Finding the biaxial strain in the (100) plane that gives Zr3S4 (Cmmm) the wanted volume per atom

This search looks for the biaxial strain in the (100) plane that brings the volume per atom of Zr3S4 (Cmmm) to 20.28 Å³, within 0.07 Å³, using PET-OMat-S in UPET. The settings open to us are limited to -3, -1.5, 0, +1.5 and +3 %.

The first run, at 0 %, gives 19.62 Å³. Current result too low, and stretching a crystal usually gives it more volume, so the search moves to +3 %. Result: 20.32 Å³. Target reached within the tolerance after two runs, so no further runs are needed.